Which of 9 crystals of three elements has a formation energy of -0.98 eV/atom, within 0.04 eV/atom? Formation energy is calculated for one candidate at a time with PBE in VASP 6.6.1. Each candidate is listed with its known mean atomic mass.

| candidate | structure | mean atomic mass (u) |
|---|---|---|
| Ga3In5N8 | P-4 | 56.0 |
| AlNO4 | P3_221 | 17.5 |
| Zn2In2O5 | P6_3/mmc | 48.9 |
| NiRe2Sn | Ama2 | 137.5 |
| Mn9Zn7Sb8 | Fm-3m | 80.3 |
| Na3PS4 | P-42_1c | 28.5 |
| SrMn2P4 | Fddd | 45.9 |
| ReW6Mo | P-4m2 | 173.2 |
| HfGe2N4 | R3m | 54.3 |

For crystals of three elements, earlier results indicate that the formation energy is mostly higher where the mean atomic mass is higher. Candidates are selected accordingly.

For Mn9Zn7Sb8, the first candidate, the calculation gives 0.01 eV/atom. Above target. A candidate with a lower mean atomic mass is taken: Na3PS4, mean atomic mass = 28.5 u, giving -0.89 eV/atom. A straight line through the last two results puts the target at a mean atomic mass of about 23.3 u. Of the candidates left, AlNO4 comes nearest, at 17.5 u, and it gives -0.97 eV/atom. The crystal sought has been found, after three runs.